Which of 13 crystals of space group Pmm2 has a Fermi velocity of 2.79 ×10⁵ m/s, within 0.10 ×10⁵ m/s? We calculate the Fermi velocity with r2SCAN in the unnamed plane-wave code, one candidate at a time.

From earlier calculations, the candidates have the following values of volume per atom.

| candidate | volume per atom (Å³) |
|---|---|
| CuIrWMo | 14.289 |
| AlPt2Mo | 14.944 |
| TiWSiC | 13.228 |
| TiAl3 | 15.951 |
| HfNbN2 | 11.365 |
| PtRhMo2 | 14.783 |
| CuAu3 | 16.261 |
| AgPtW2 | 15.657 |
| NiIrSi2 | 12.473 |
| CuIrMo2 | 14.215 |
| TiTaCN | 10.756 |
| VWC2 | 9.843 |
| Ta2SiC | 14.431 |

Among crystals of space group Pmm2, earlier results suggest that the Fermi velocity is mostly higher when the volume per atom is larger. The search makes use of this trend.

The search starts with AlPt2Mo, which gives 3.68 ×10⁵ m/s.

That is too high. Moving to a smaller volume per atom, we take CuIrMo2, whose volume per atom is 14.215 Å³. Its result is 4.12 ×10⁵ m/s.

With CuIrMo2, the value moved away from the target. The rule of thumb does not hold here, which means the volume per atom is not all that counts. We continue. Since the result is above the target, we look for a smaller volume per atom. TiWSiC, at 13.228 Å³, gives 2.73 ×10⁵ m/s.

The search ends here, as this crystal matches what we were looking for.